We search for the pressure that brings the mean nearest-neighbour distance of Co2Ir (I4/mmm) to 2.467 Å ± 0.002 Å. All runs use PBEsol in VASP. The choice of setting is limited to 0, 2.5, 5 and 10 GPa.

First run: 0 GPa, giving 2.485 Å.

The current result is too high. It is known that pressure usually brings the atoms closer together. This points to 2.5 GPa, which gives 2.477 Å.

A straight line through the last two runs reaches the target at about 5.6 GPa. The nearest available setting is 5 GPa. It gives 2.468 Å.

This lies within the tolerance. The search stops here, after three runs.